Among 13 crystals of four elements, a crystal with a density of 11.186 g/cm³, within 0.300 g/cm³, is sought. Each density comes from an optB88-vdW calculation in VASP, done one candidate after another.

The mean atomic mass of each candidate is already known and is listed below.

| candidate | structure | mean atomic mass (u) |
|---|---|---|
| Sr2GaSbO6 | P4/mmm | 46.3 |
| ScZnAsSe | R3m | 66.1 |
| TaWMoN3 | R3 | 83.8 |
| ZnTlAsSe | R3m | 105.9 |
| Ti3CoPd2Ge3 | Amm2 | 70.4 |
| ZrHfSO | P-6m2 | 79.4 |
| GeBi3SbS7 | P3m1 | 87.1 |
| PdPt3Si3Ge | Pm | 106.1 |
| K3NaS2O8 | P-3m1 | 23.7 |
| Ba2LaSbO6 | Fm-3m | 63.1 |
| BaZrAl2O6 | P4/mmm | 37.9 |
| GeSnSe3S | Pm | 76.7 |
| AuPd2SnSb | P3m1 | 130.1 |

The choice is guided by earlier results for crystals of four elements: those with a higher mean atomic mass mostly have a higher density.

For the first candidate, K3NaS2O8, the result is 2.738 g/cm³. Since the result is too low, PdPt3Si3Ge is chosen for its higher mean atomic mass (106.1 u). It gives 11.099 g/cm³. That value lies within the tolerance, and the search among crystals ends here after two runs.